Here I try to find, out of 11 crystals that contain aluminium, one whose formation energy is -0.6198 eV/atom within 0.1000 eV/atom. Each candidate is calculated separately with SCAN in VASP.

I list below the volume per atom of each candidate, as known from earlier calculations.

```
candidate,structure,volume per atom (Å³)
ScAlGaN3,I4mm,9.79
AlInP2,R3m,22.82
AlP,rock salt,15.93
Al4Sb3As,I-42m,27.60
AlPSe4,I-4,26.50
AlGaO3,R3m,9.47
TiAl5Rh,P4/mmm,15.80
SrZrAl2O6,P4/mmm,9.97
NbAl5Rh4,P4/mmm,13.66
AlPd,CsCl type,13.94
ScAl2InO6,Cm,11.03
```

My choice was guided by earlier results for crystals that contain aluminium. In these, a larger volume per atom mostly comes with a higher formation energy.

My first calculation is for AlPd and gives -1.0451 eV/atom. The result is too low. I move to a larger volume per atom and try TiAl5Rh (15.80 Å³), which gives -0.6491 eV/atom. With this result, the search is complete. This is the crystal I was after.